## Finding a crystal with a given elastic constant C11 among crystals that contain gallium

Below, 10 crystals that contain gallium are examined one at a time until one has an elastic constant C11 within 10.00 GPa of 52.80 GPa. Each elastic constant C11 is calculated with PET-OMat-S in UPET. Earlier calculations provide the formation energy for all candidates. They are collected here.

| candidate | formation energy (eV/atom) |
|---|---|
| AlGaBN3 (P3m1) | -0.7517 |
| Ga4InSb3N2 (R3m) | 0.1479 |
| Ga3InSb4 (R3m) | -0.1186 |
| AlGaCu2Rh2Ru2 (P4mm) | -0.1885 |
| AlGaIn2Sb4 (I-4) | -0.1218 |
| GaCu2Au (Heusler) | -0.0824 |
| Al2GaPt2 (P3m1) | -0.8613 |
| ZnGa2SnN4 (I-42m) | -0.2504 |
| Al6GaSb2As5 (R3m) | -0.3371 |
| Al5GaN6 (R3) | -1.3067 |

Earlier results for crystals that contain gallium show that those with a higher formation energy mostly have a lower elastic constant C11. This guides the choice of the next candidate.

The search begins with AlGaCu2Rh2Ru2, and the result is 239.37 GPa.

Since the result exceeds the target, the next choice is Ga4InSb3N2, whose formation energy of 0.1479 eV/atom is higher. It yields 52.09 GPa.

This crystal is the one the search was for. It took two runs to find it.